Using PET-OMat-S in UPET, I calculate the Young's modulus of 12 crystals that contain niobium one at a time until one gives 478.4 GPa within 10.0 GPa. Earlier calculations provide the formation energy for each candidate, as follows.

\begin{tabular}{lrr}
\hline
candidate & structure & formation energy (eV/atom) \\
\hline
Nb4AlGaC2 & P-6m2 & -0.54 \\
ZrNb2IrSi4 & Pm & -0.55 \\
Ta2NbAl9 & Fmmm & -0.36 \\
TaNbRh6 & P4/mmm & -0.56 \\
NbCr4C5 & R-3m & 0.04 \\
NbMoSiC & P3m1 & -0.22 \\
NbW2Si5Ge & Cm & -0.32 \\
NbFeBi & half-Heusler & 0.08 \\
TaNbRe2 & C2/m & -0.17 \\
ErNbMo4 & F-43m & 0.06 \\
Ta2NbC3 & I4/mmm & -0.60 \\
NbMoN2 & P-3m1 & -0.71 \\
\hline
\end{tabular}

In earlier results for crystals that contain niobium, the Young's modulus mostly falls as the formation energy rises, so a higher formation energy points to a lower Young's modulus. I picked candidates on that basis.

Starting with TaNbRh6, I obtain a Young's modulus of 357.6 GPa. To bring the value up, I pick NbMoN2, with a lower formation energy (-0.71 eV/atom), and get 480.7 GPa. It matches the target of 478.4 GPa, so the search ends with this crystal.